The question was which of 13 crystals of four elements had an effective electron mass of 0.666 mₑ, within 0.020 mₑ. I calculated the effective electron mass for one candidate at a time with r2SCAN in VASP. I started from the band gap values that earlier calculations had produced for the candidates:

| candidate | structure | band gap (eV) |
|---|---|---|
| Si6Ge3Sn3N16 | P1 | 3.1 |
| LaGa2BiO6 | I-42m | 2.9 |
| Zn6Te4SeS | C222 | 1.6 |
| MgAl2N2F2 | F-43m | 1.6 |
| BaTi2SnO7 | Imma | 1.7 |
| ZrHfSn2O8 | P-1 | 3.3 |
| BaSrZr2O6 | Imm2 | 4.0 |
| CdAg2SnS4 | Pmn2_1 | 0.7 |
| BaLaAlO4 | I4mm | 3.2 |
| MgSnSbP | I2_12_12_1 | 0.8 |
| Ca2TaBiO6 | C2/m | 2.7 |
| ZrHf2TiO8 | C222 | 3.5 |
| Sc2Al2InN5 | C2/m | 1.9 |

Earlier results for crystals of four elements showed that those with a larger band gap mostly had a larger effective electron mass, so I used that to guide the choice.

1. I started with ZrHfSn2O8, which gave 0.426 mₑ.
2. The result was below the target, so the next candidate needed a larger band gap. I chose BaSrZr2O6 (4.0 eV), which gave 0.664 mₑ.

The result was within the tolerance, so the search among the crystals ended here after two runs.